Search over pressure for the lattice parameter a of ScAlO3 (R3c)

The question was at which pressure the lattice parameter a of ScAlO3 (R3c) reached 5.057 Å, within 0.002 Å. It was answered with PBEsol calculations in VASP. Runs were available for 0, 2, 4 and 6 GPa, and only for these.

The search began at 0 GPa, which gave 5.070 Å.

The value so far was too high. Because pressure usually shortens the lattice parameters, the next run used 2 GPa, which gave 5.058 Å.

Since this met the target within the tolerance, the search was complete after two runs.